## Strain along [010] under uniaxial stress at which Al3GaP4 (Cm) attains the wanted minimum direct gap

The strain along [010] under uniaxial stress at which the minimum direct gap of Al3GaP4 (Cm) reaches 1.519 eV within 0.010 eV is sought. It is determined by PBEsol calculations with ABINIT 10.8.3. Calculations can be carried out only at 0, +1.2, +2.4 and +3.6 %.

The first run, at 0 %, gives 1.604 eV.

The opening run at the outermost setting gave too high a value. The search was accordingly continued on the only side left, with +1.2 %, for which 1.515 eV was obtained.

Since the target is reached within the tolerance, the search is complete.